Calculations with HSE06@PBE in GPAW 26.7.0 are used to find the biaxial strain in the (10-10) plane that brings the band gap of InAlN2 (P3m1) to 2.104 eV within 0.020 eV. The geometries were taken from an earlier relaxation with PBEsol. Only the following settings can be evaluated: -2, -1, 0, +1 and +2 %.

An initial run is made at 0 % and gives 2.052 eV.

With the value too low and only one run available, the correct direction is unknown. A run at -1 % gives 2.103 eV.

This is within the tolerance of the target, and the search ends.